Using PBE in VASP 6.6.1, I searched for the share of Ag replaced by Pd at which the calculated mean nearest-neighbour distance of Ag (fcc) equals 2.8226 Å to within 0.0070 Å. Calculations can be carried out only at the following settings: 0, 25, 50, 75 and 100 %.

I started the search at 50 %, which gave 2.8380 Å. With the result above the target and no direction yet known, I tried 25 % next, which gave 2.8917 Å.

The change was in the wrong direction. Switching to 75 %, on the other side, gave 2.8192 Å. This lies within the tolerance around the target of 2.8226 Å, so I ended the search after three runs. Interpolating between the runs, exactly 2.8226 Å would be reached at about 70.5 %.

The complete sequence of runs described above is listed in the following table.

| share replaced (%) | mean nearest-neighbour distance (Å) |
|---|---|
| 50 | 2.8380 |
| 25 | 2.8917 |
| 75 | 2.8192 |